At which biaxial strain in the (001) plane does the band gap of PbS (rock salt) reach 0.949 eV, within 0.008 eV? Calculations with HSE06@PBE in GPAW answer this. Before these calculations, the structures were relaxed with r2SCAN. Calculations can be done at 0, +1, +2 and +3 % and at no other setting.

Starting at 0 %, the result is 0.787 eV.
A value that is too low at the outermost setting leaves a single direction open. The search therefore continues with +1 % and obtains 0.854 eV.
The last two runs, joined by a straight line, point to about +2.4 %. At +2 %, the nearest setting available, the result is 0.909 eV.
A straight line through the last two runs reaches the target at about +2.7 %. The nearest setting available is +3 %, which gives 0.953 eV.
With this value the target of 0.949 eV is met, and no further run is needed.

The runs discussed so far appear in the table below, in chronological order.

```
strain (%)  band gap (eV)
0                   0.787
1                   0.854
2                   0.909
3                   0.953
```